## Tuning the band gap of MgZnSeS (R3m) by thickness of a film with (11-20) faces

Objective: find the thickness of a film with (11-20) faces at which the band gap of MgZnSeS (R3m) reaches 2.59 eV within 0.02 eV. Each run is a PBE+D3(BJ) calculation in SIESTA. Prior to these calculations, all structures were relaxed with PBEsol. Runs are available only at the following settings: 4, 6, 8 and 10 Å.

The first run is made at 8 Å and gives 2.75 eV. This is above the target. One run does not show in which direction to move, so a second run is made at 10 Å. It gives 2.59 eV. This is within the tolerance, and the search ends.